# A screen of crystals of space group R3m that contain platinum for a chosen density of states near the Fermi level

Among 9 crystals of space group R3m that contain platinum, the workflow searches for one with a density of states near the Fermi level of 0.64 states/eV per atom within 0.03 states/eV per atom. The density of states near the Fermi level is obtained from PBE calculations in the unnamed plane-wave code, one candidate at a time. Previous calculations have determined the mean nearest-neighbour distance of each candidate. These values are collected in the table below.

```
candidate,mean nearest-neighbour distance (Å)
Fe2Co3Pt3,2.559
MnCrCd2Pt2,2.709
Co3Cu2Pt3,2.567
BaZnGaPt,2.782
Ni2Pd2Pt3,2.648
Co3Ni2Pt3,2.552
CrCd2NiPt2,2.648
Cu3AgPt,2.602
LaZnGaPt,2.727
```

Previous results for crystals of space group R3m that contain platinum point to a common trend, in which candidates with a larger mean nearest-neighbour distance mostly have a lower density of states near the Fermi level. This trend is used to pick the next candidate.

The first candidate is BaZnGaPt, with a calculated density of states near the Fermi level of 0.52 states/eV per atom.

Because the value is too low, the search turns to LaZnGaPt, which has a smaller mean nearest-neighbour distance (2.727 Å). The calculation gives 0.64 states/eV per atom.

That meets the target of 0.64 states/eV per atom within the tolerance, and the search stops after two runs.